The aim of this search is a density of 6.324 g/cm³ within 0.100 g/cm³ among 8 crystals that contain nitrogen. The density of each candidate was calculated individually with LDA in the unnamed code.

The table below gives the known mean atomic mass for every candidate.

```
candidate,mean atomic mass (u)
ScAl7N8 (P3m1),22
GaN (P6_3/mmc),42
GaInN2 (P3m1),53
Si3N4 (P-43m),20
BN (P6_3/mmc),12
Zr2N (rutile),65
AlN (P6_3/mmc),20
TaN (P-62m),97
```

Among crystals that contain nitrogen, a higher mean atomic mass has mostly gone with a higher density in earlier results, and I chose candidates accordingly.

The first candidate is Zr2N, whose density comes out as 7.056 g/cm³.

The value is above the target. Moving to a lower mean atomic mass, I calculated GaN, whose mean atomic mass is 42 u, and found 6.394 g/cm³.

The search therefore ends here, with this crystal as the one sought.